**Searching crystals of three elements for a target density**

I look for a density of 5.24 g/cm³, within 0.06 g/cm³, among 11 crystals of three elements. Each candidate is calculated separately with MACE-MPA-0 in MACE 0.3.16.

The mean atomic mass is known in advance for all candidates:

| candidate | structure | mean atomic mass (u) |
|---|---|---|
| Hg3Te2S | I-4m2 | 148.2 |
| Ti4Co7Si6 | Im-3m | 45.4 |
| Si3Sn4C9 | P3m1 | 41.7 |
| NaCu3O2 | R-3m | 40.9 |
| YAlO3 | Pnma | 32.8 |
| MgHfO3 | R3m | 50.2 |
| Li7AuO4 | R-3m | 25.8 |
| Ni2MoSi3 | R3m | 49.6 |
| LiCoAs | P4/nmm | 46.9 |
| CsBiO2 | C2/c | 93.5 |
| BeCd2O3 | Imm2 | 47.0 |

My choice follows earlier results for crystals of three elements, in which the density is mostly higher where the mean atomic mass is higher.

1. I start with Li7AuO4. Its density comes out at 3.22 g/cm³.
2. That is below the target. Next is CsBiO2, with a higher mean atomic mass of 93.5 u. Result: 5.90 g/cm³.
3. The result is above the target, so the next pick has a lower mean atomic mass. That is Ni2MoSi3, with 49.6 u, and it gives 5.93 g/cm³.
4. Against expectation, Ni2MoSi3 ends up further from the target. Other things besides the mean atomic mass matter. I carry on. Since the value is too high, the next candidate is YAlO3, whose mean atomic mass is lower (32.8 u). Result: 5.19 g/cm³.

This crystal meets the target. Done after four runs.